**The biaxial strain in the (001) plane at which Cd2SeS (P-4m2) attains a chosen mean nearest-neighbour distance**

We next determine the biaxial strain in the (001) plane that gives Cd2SeS (P-4m2) a mean nearest-neighbour distance of 2.6037 Å, within 0.0006 Å, through a series of PBE calculations in GPAW. Runs are available at -0.75, 0, +0.75 and +1.5 % and at no other settings.

Beginning at 0 %, we find 2.5991 Å.

The value so far is too low. Since stretching a crystal usually moves its atoms apart, the next run moved to +1.5 %, which gave 2.6075 Å.

Following a straight line through the two most recent runs, we expect the target around +0.82 %. At +0.75 %, the nearest available setting, we obtain 2.6033 Å.

This is close enough to 2.6037 Å to satisfy the tolerance, and the search stops at this point.